Target: volume per atom of 15.25 Å³ for TaPb2BiO6 (P4/mmm), within 0.05 Å³. Setting to vary: pressure. Calculations with PBE in GPAW. We can compute at 0, 3, 6 and 9 GPa and at no other settings.

First calculation at 0 GPa gives 15.66 Å³. So far the value is too high. We know that pressure lowers the volume per atom. That points to 6 GPa, which gives 14.89 Å³. A line through the last two points hits the target near 3.2 GPa. Closest option is 3 GPa. Got 15.25 Å³. This meets the target of 15.25 Å³. Done after three runs.